The bulk modulus of crystals of space group P6_3/mmc that contain oxygen: a targeted search

Among 12 crystals of space group P6_3/mmc that contain oxygen, a crystal is sought whose bulk modulus equals 183.87 GPa to within 5.00 GPa. Candidates are calculated one after the other with PBEsol in the unnamed plane-wave code. Earlier calculations provide the volume per atom for each candidate, as given in the following table.

```
candidate   volume per atom (Å³)
GaCuO2                     10.90
LiTaO2                      9.41
BaTiO3                     12.95
LuAuO2                     15.38
NaTaO2                     10.79
Ca3BPO3                    16.09
Pb3BPO3                    17.80
AlCuO2                      9.90
Zn2AlInO5                  11.36
Ba2Mn2As2O                 23.05
InCuO2                     13.64
GaInO3                     11.55
```

For crystals of space group P6_3/mmc that contain oxygen, earlier results indicate that the bulk modulus is mostly lower where the volume per atom is larger. The choice of the next candidate follows this.

The first crystal calculated is GaCuO2, with the result 167.53 GPa. As the value falls short of the target, the next candidate is chosen with a smaller volume per atom. This is AlCuO2 (9.90 Å³), which yields 181.92 GPa. Having reached the target after two runs, the search ends with this crystal.